The question here: at what biaxial strain in the (0001) plane does the mean nearest-neighbour distance of YSc2In2N5 (R3m) reach 2.3290 Å, within 0.0010 Å? We answer it with PET-OMat-S calculations in UPET 0.3.1. Calculations can be done at 0, +0.8, +1.6 and +2.4 % and at no other settings.

Starting at 0 %, we obtain 2.3197 Å. We are too low at the moment. Recall that stretching a crystal usually moves its atoms apart. Following that, we try +1.6 % next, which gives 2.3380 Å. A linear estimate from the last two points puts the target near +0.81 %, so we run at +0.8 %, the closest setting, and get 2.3288 Å. That meets the target, so we stop after three runs.